## Finding the biaxial strain in the (10-10) plane at which HfTiC (R3m) reaches a chosen Fermi velocity

For HfTiC (R3m), the question is what biaxial strain in the (10-10) plane gives a Fermi velocity of 3.10 ×10⁵ m/s, within 0.01 ×10⁵ m/s. Runs at different settings were calculated in VASP with optB86b-vdW. For the relaxation of the crystal structures, PBEsol was used, a different method from the one behind these values. It should be kept in mind that runs are possible only at 0, +0.5, +1 and +1.5 %.

The value at 0 %, the first setting tried, is 3.21 ×10⁵ m/s. Since the first result was too high and it came from the setting at the very end of the range, the search had to move in the only direction left. This led to +0.5 %, which gave 3.17 ×10⁵ m/s. From the last two runs, a straight line would reach the target near +1.37 %. Since the nearest available setting is +1.5 %, the next run uses it and gives 3.09 ×10⁵ m/s. This meets the target of 3.10 ×10⁵ m/s within the tolerance, and the search ends.